This search looks for the thickness of a film with (100) faces at which the minimum direct gap of ZnAg2SiSe4 (I-4) equals 1.370 eV within 0.030 eV. Each run is a PBE calculation in VASP. Calculations can be run at 6, 9, 12 and 15 Å, but not at values in between or beyond these.

At 15 Å, the first calculation yields 1.228 eV.
Run one was made at the extreme setting and fell short of the target. With the remaining settings all on one side, 12 Å came next. Its result was 1.389 eV.
That is within the tolerance, so the search stops here.